Locating a specified effective hole mass among crystals that contain arsenic

Which of 11 crystals that contain arsenic has an effective hole mass of 0.994 mₑ within 0.040 mₑ? Candidates are calculated one at a time with LDA in GPAW.

Known minimum direct gaps of the candidates, from earlier calculations, are as follows.

```
candidate,minimum direct gap (eV)
WAs2O7 (P2_1/c),2.73
AlGa6InAs8 (I-42m),0.54
ZrRhAs (half-Heusler),1.47
AlAs (zinc blende),1.97
Ga3AlAs4 (P-43m),0.79
Al4AsP3 (I-42m),1.38
Al4As3P (P-43m),1.21
TiRhAs (half-Heusler),1.85
Al3GaSbAs3 (Cm),1.05
LiBeAs (P4/nmm),1.30
SbAsO4 (I4_1/a),2.33
```

Earlier results for crystals that contain arsenic show that a larger minimum direct gap mostly goes with a larger effective hole mass. This guides the choice among crystals that contain arsenic.

Candidate 1: AlAs. Result: 0.235 mₑ. Since the value falls short of the target, WAs2O7 is chosen next for its larger minimum direct gap of 2.73 eV. Result: 2.010 mₑ. By a linear estimate from the last two results, the target lies at a minimum direct gap near 2.29 eV. SbAsO4, at 2.33 eV, is the closest remaining candidate and gives 0.995 mₑ. This crystal satisfies the requirement, so no further candidates are checked. Total: three runs.